12 sheets that contain zirconium. Looking for a work function of 5.34 eV (within 0.04 eV). One calculation per candidate, PBE+D3(BJ) in the unnamed code. The table lists the mean nearest-neighbour distance for each candidate. These values come from earlier calculations.

```
candidate            form  mean nearest-neighbour distance (Å)
ZrSe3            2 layers                                 2.56
Zr2HfTaS8    single layer                                 2.50
ZrHfTe2Se2   single layer                                 2.74
ZrTe2            2 layers                                 2.89
Zr4Te6SeS    single layer                                 2.75
ZrSnSe4          3 layers                                 2.69
ZrHfTaSe6    single layer                                 2.63
Zr3SnS8          2 layers                                 2.57
ZrTiSe4          4 layers                                 2.59
ZrHf2Nb2S10  single layer                                 2.51
ZrTi2SnTe8       2 layers                                 2.79
ZrTiTe4          2 layers                                 2.80
```

For sheets that contain zirconium, a larger mean nearest-neighbour distance mostly goes with a smaller work function. That is from earlier results. We use it to pick the next candidate. First candidate: ZrTi2SnTe8. Work function: 4.96 eV. Under target, so smaller mean nearest-neighbour distance next. Candidate ZrHfTe2Se2, mean nearest-neighbour distance 2.74 Å. Result: 4.85 eV. ZrHfTe2Se2 breaks the trend. Cannot rely on mean nearest-neighbour distance alone. Search goes on. Under target, so smaller mean nearest-neighbour distance next. Candidate ZrHfTaSe6, mean nearest-neighbour distance 2.63 Å. Result: 4.93 eV. Too low a result points to a smaller mean nearest-neighbour distance, and ZrHf2Nb2S10, at 2.51 Å, is calculated next, yielding 5.71 eV. From the last two results, a straight line points to a mean nearest-neighbour distance of about 2.57 Å. Ran Zr3SnS8 (2.57 Å): 6.51 eV. Result for Zr3SnS8 went the wrong way. Mean nearest-neighbour distance alone does not decide it. Continuing. Over target, so larger mean nearest-neighbour distance next. Candidate ZrTiSe4, mean nearest-neighbour distance 2.59 Å. Result: 5.35 eV. The crystal we looked for is found. The search ends.